# Locating the target minimum direct gap in a screen of crystals that contain germanium

Which of 10 crystals that contain germanium has a minimum direct gap of 0.769 eV, within 0.100 eV? We calculate the minimum direct gap for one candidate at a time, with PBE in the unnamed code. For each candidate, the mean nearest-neighbour distance from earlier calculations is listed below.

| candidate | structure | mean nearest-neighbour distance (Å) |
|---|---|---|
| GeC | R-3m | 1.7912 |
| GeSnTe2 | R-3m | 3.0696 |
| Zr2GeO6 | C2 | 1.8495 |
| GeO2 | P6_222 | 1.7528 |
| K2Na2GeSe4 | Fddd | 2.7109 |
| In4SiGe3O14 | R-3m | 1.9381 |
| Mg2TiGeO6 | R3 | 1.9172 |
| Si5GeC6 | P3m1 | 1.9026 |
| GeF2 | Pnma | 1.9511 |
| GeC | zinc blende | 1.9950 |

Earlier results show that for crystals that contain germanium the mean nearest-neighbour distance and the minimum direct gap mostly move in opposite directions: a larger mean nearest-neighbour distance, a smaller minimum direct gap. The choice follows this rule. The first calculation, for GeC (zinc blende), gives 3.136 eV. This is too high, so next is a crystal with a larger mean nearest-neighbour distance: K2Na2GeSe4, with 2.7109 Å. It gives 1.468 eV. A linear estimate from the last two results places the target near a mean nearest-neighbour distance of 3.0109 Å. The closest remaining candidate is GeSnTe2, at 3.0696 Å, which gives 0.293 eV. With all three runs done, the search has not reached its target of 0.769 eV. The mean nearest-neighbour distance sought should fall between 2.7109 Å and 3.0696 Å, as the results and the search rule indicate, but the untried candidates all lie outside that range. The closest value, 0.293 eV, belongs to GeSnTe2.